This section searches 12 crystals of space group R-3m for an elastic constant C11 of 269.44 GPa, with a tolerance of 10.00 GPa. Each candidate is calculated in turn with MACE-MPA-0 using MACE.

Earlier calculations give the volume per atom of each candidate, listed in the following table.

\begin{tabular}{lr}
\hline
candidate & volume per atom (Å³) \\
\hline
HgPbTe2 & 32.00 \\
YScIn2N4 & 13.06 \\
Cu3Ag3Sn2 & 17.06 \\
Sc2AsSe & 20.65 \\
Cs4VBiCl12 & 36.09 \\
Zn2TeSe & 21.48 \\
FePd & 14.09 \\
HgPbSe2 & 26.88 \\
Hf3Cr2N5 & 10.32 \\
HgPbS2 & 23.93 \\
Al4WC5 & 10.02 \\
Y2CO & 15.58 \\
\hline
\end{tabular}

Among crystals of space group R-3m, a larger volume per atom mostly goes with a smaller value of elastic constant C11, according to earlier results. The search makes use of this. The search starts with HgPbS2, whose elastic constant C11 comes out as 59.54 GPa. The result lies below the target. The search therefore moves to Al4WC5, whose volume per atom is smaller at 10.02 Å³, and obtains 288.87 GPa. From a linear estimate, the target corresponds to a volume per atom of about 11.20 Å³. The search continues with Hf3Cr2N5, whose volume per atom of 10.32 Å³ is nearest, and obtains 392.36 GPa. The value for Hf3Cr2N5 departs from the expected trend and moves away from the target. This shows that the volume per atom is not the sole influence. The search continues. Because the result is too high, Cu3Ag3Sn2 is calculated next. Its volume per atom of 17.06 Å³ is larger, and it yields 113.87 GPa. A linear estimate from the last two results puts the target near a volume per atom of 13.29 Å³. The nearest remaining candidate is YScIn2N4 (13.06 Å³), which yields 284.70 GPa. The last two results, joined by a straight line, point to a volume per atom of about 13.42 Å³. FePd, with 14.09 Å³, is the closest remaining candidate and gives 271.00 GPa. This is the crystal that was looked for, and the search ends.